Calculations with PET-OMat-S+D3(BJ) in UPET are used to identify which of 11 crystals of space group P3m1 that contain sulfur has a mean nearest-neighbour distance of 2.490 Å, within 0.009 Å. The candidates are treated one at a time.

Prior to the search, the mean atomic mass of each candidate is known. These values are given below.

| candidate | mean atomic mass (u) |
|---|---|
| Mo4Se7S | 80.7 |
| HfSnSe3S | 94.4 |
| ZrSnSe2S2 | 72.0 |
| WMoSe2S2 | 83.6 |
| ZnCdHgS3 | 79.1 |
| Pt2Sn2SeS7 | 77.6 |
| Al5Ga3Te2Se3S3 | 58.3 |
| Zn3Se2S | 64.4 |
| Cd6Se5S | 91.8 |
| In8Te3Se3S2 | 100.1 |
| HfSnSeS3 | 78.7 |

The choice is guided by earlier results for crystals of space group P3m1 that contain sulfur, in which those with a higher mean atomic mass mostly also have a larger mean nearest-neighbour distance. The first candidate is ZnCdHgS3, whose mean nearest-neighbour distance comes out as 2.437 Å. Since the value is too low, a candidate with a higher mean atomic mass follows, namely WMoSe2S2 with 83.6 u. The calculation gives 2.458 Å. A straight line through the last two results puts the target at a mean atomic mass of about 90.5 u. Of those left, Cd6Se5S comes nearest (91.8 u), and it gives 2.622 Å. After three runs, no crystal satisfying the criterion has been found. The results obtained and the rule that directed the search indicate a mean atomic mass in the range from 83.6 u to 91.8 u for the wanted crystal. No candidate that has not yet been tried lies in this range. The nearest value recorded is 2.458 Å, for WMoSe2S2.